Screening crystals of space group C2 by formation energy

The target is a formation energy of -0.41 eV/atom, with a tolerance of 0.10 eV/atom, among 12 crystals of space group C2. Each candidate is calculated separately with LDA in Quantum ESPRESSO. Earlier calculations already provide the mean nearest-neighbour distance of all candidates:

```
candidate      mean nearest-neighbour distance (Å)
Si11C                                         2.15
Hf3Ge3N8                                      1.88
HfTiSi3Ge                                     2.58
ZrHf2Si2SnO12                                 1.74
Si11Sn                                        2.35
Sc2AlGa2InN6                                  2.09
V2ZnCdO7                                      1.77
W2MoSi5Ge                                     2.55
Si3GeO8                                       1.62
SiGeSe2S2                                     2.19
Cu2NCl                                        2.00
TeSe                                          2.68
```

In earlier results for crystals of space group C2, the mean nearest-neighbour distance and the formation energy mostly rise together. A larger mean nearest-neighbour distance therefore points to a higher formation energy, and that guides the choice.

The search begins with Si11Sn, which gives 0.04 eV/atom. Too high. The next candidate is SiGeSe2S2, whose mean nearest-neighbour distance is smaller at 2.19 Å, and it gives -0.43 eV/atom. With this result inside the tolerance, the search is complete after two runs.